The aim was to find the biaxial strain in the (0001) plane at which the minimum direct gap of GaBAsP (R3m) reached 1.71 eV, within 0.02 eV. Calculations with HSE06 in VASP 6.6.1 were used to answer this. Runs were possible only at the following settings: -1.2, 0, +1.2 and +2.4 %.

At 0 %, the first run gave 2.03 eV. As the value exceeded the target and one run could not show the direction, a second run was made at +2.4 %. It returned 1.70 eV. The result lay close enough to the target of 1.71 eV, so the search stopped here. Interpolating between the runs, exactly 1.71 eV would have been reached at about +2.33 %.